Using PBE+D3(BJ) as run in the unnamed plane-wave code, calculations are performed for Ga3InTeSe3 (P3m1) at several values of the biaxial strain in the (0001) plane until its volume per atom lies within 0.06 Å³ of 27.66 Å³. Runs can be carried out only at -1.5, -0.75, 0, +0.75 and +1.5 %, so the answer has to be found among these settings.

The first calculation, at 0 %, gives 27.07 Å³. Stretching a crystal usually gives it more volume, as is known from physics. With the current value too low, this fixes the side on which the next setting lies, and +1.5 % was therefore run. Its result was 27.64 Å³. This is within the tolerance, and the search ends here after two runs.